Which of these 13 crystals of space group I-42m has an elastic constant C33 of 176.14 GPa, within 3.00 GPa? I answered this with PET-MAD-S 1.6 calculations in UPET, one candidate after another.

I list the mean nearest-neighbour distance of each candidate here, as known from earlier calculations.

| candidate | mean nearest-neighbour distance (Å) |
|---|---|
| HfBeAg2S4 | 2.2722 |
| Cu2HgSiSe4 | 2.3822 |
| Si7C | 2.0930 |
| Ga4GeSb2Se | 2.5122 |
| BeAg2SnS4 | 2.2761 |
| Si7Ge | 2.3617 |
| KMg2GaS4 | 2.4221 |
| MgCd2HgSe4 | 2.6101 |
| In4GeSb2Se | 2.6902 |
| LiAlCd2Se4 | 2.4840 |
| BeAg2PbS4 | 2.2835 |
| Al4GeSb2Se | 2.5230 |
| Si7Sn | 2.3872 |

The choice is guided by earlier results for crystals of space group I-42m, where a larger mean nearest-neighbour distance has mostly come with a lower elastic constant C33.

1. The first run, on Cu2HgSiSe4, gives 78.52 GPa.
2. The value falls short, so the next candidate is HfBeAg2S4, with the smaller mean nearest-neighbour distance of 2.2722 Å. I get 82.39 GPa.
3. To bring the value up I go to a smaller mean nearest-neighbour distance: Si7C at 2.0930 Å gives 178.03 GPa.

I stopped here, since this crystal fits the target of 176.14 GPa.